At which biaxial strain in the (001) plane does the density of Ba2ZnTeO6 (Fm-3m) reach 6.984 g/cm³, within 0.010 g/cm³? We answer this with calculations using PBEsol in VASP. For this question, the set of allowed settings is fixed: -2, -1, 0, +1 and +2 %.

The first run, at 0 %, gives 6.935 g/cm³. At this point the result is too low. It is known that stretching a crystal usually lowers its density. Applying this, the next setting is -2 %, and the run gives 7.037 g/cm³.

A linear estimate from the last two runs puts the target near -1.0 %. We use the closest available setting, -1 %. It gives 6.987 g/cm³. The value is close enough to the target of 6.984 g/cm³, so no further run is needed.